The in-plane stress of ScAlGaInO6 (R3) is calculated at several values of biaxial strain in the (0001) plane with PBE in VASP 6.6.1, until it reaches -6.1 GPa to within 1.0 GPa. Calculations are available only at -3, -1.5, +1.5 and +3 %.

A first run at +1.5 % yields 5.8 GPa. At this stage the result is too high. It is known that more stretching needs more tensile stress, so the search moved to -3 %, which gave -13.3 GPa. A straight line through the last two runs reaches the target at about -1.3 %. The nearest available setting is -1.5 %, which gives -6.4 GPa. As this is within the tolerance around the target, the search ends.